This section records a search among 15 films with (0001) faces for one with an ionisation energy of 2.6 eV, with a tolerance of 0.2 eV. Candidates are calculated one after another with PBEsol using GPAW.

The table below gives the mean nearest-neighbour distance of each candidate, taken from earlier calculations.

| candidate | crystal structure | film | mean nearest-neighbour distance (Å) |
|---|---|---|---|
| Al3Ga10C2(0001) | – | 12 Å, Al at the surface | 2.15 |
| SiO2(0001) | P3_221 | 5.4 Å | 1.59 |
| Se2C5O8(0001) | – | 8 Å, Se at the surface | 1.43 |
| Bi(0001) | R-3m | 3.9 Å | 3.07 |
| Y2O3(0001) | R-3c | 10.0 Å | 2.15 |
| GeO2(0001) | P3_221 | 7.6 Å | 1.77 |
| Li3Bi(0001) | P6_3/mmc | 12.7 Å | 2.73 |
| Si4F(0001) | – | 13 Å, H-capped, F at the surface | 2.06 |
| Si3F(0001) | – | 10 Å, H-capped, F at the surface | 1.98 |
| Na3P(0001) | P6_3/mmc | 4.4 Å | 2.87 |
| Ge3N4(0001) | – | 8 Å, N at the surface | 1.81 |
| CaMg2Bi2(0001) | P-3m1 | 7.6 Å | 2.91 |
| In2O3(0001) | R-3c | 4.9 Å | 2.03 |
| B6As(0001) | R-3m | 7.9 Å | 1.74 |
| Ge15Sb2N18(0001) | – | 8 Å, Sb at the surface | 1.92 |

The choice is guided by earlier results for films with (0001) faces: within that group, those with a larger mean nearest-neighbour distance mostly show a lower ionisation energy. First, Ge3N4(0001) is calculated, giving an ionisation energy of 6.0 eV. This is too high, so the next candidate has a larger mean nearest-neighbour distance: Na3P(0001), with 2.87 Å. It gives 2.6 eV. This crystal matches the target within the tolerance and is the one sought.